## How the biaxial strain in the (001) plane sets the mean nearest-neighbour distance of WMo (Cmmm)

We look for the biaxial strain in the (001) plane that brings the mean nearest-neighbour distance of WMo (Cmmm) to 2.705 Å, with a tolerance of 0.004 Å. The calculations use WC as implemented in SIESTA 5.4.2. We can run calculations at -3.6, -2.4, -1.2 and 0 %, and at no other settings.

Our first run is at 0 % and gives 2.726 Å. So far the value is too high. Since stretching a crystal usually moves its atoms apart, the next run moves to the side that this points to, with -2.4 %, and gives 2.671 Å.

A straight line through the last two runs reaches the target at about -0.9 %. The nearest available setting is -1.2 %, which gives 2.704 Å. Since this lies within the tolerance, no further runs are needed.